For SiAsCl (Ima2), the pressure giving a lattice parameter a of 5.724 Å (within 0.004 Å) is determined by PBE+D3(BJ) calculations in CP2K 2026.2. The available settings are limited to 0, 0.5, 1 and 1.5 GPa.

The run at 0 GPa comes first and gives 5.781 Å. The current value is too high, and pressure usually shortens the lattice parameters. The search therefore moves to 1 GPa, which yields 5.724 Å. The result is within tolerance, which ends the search after two runs.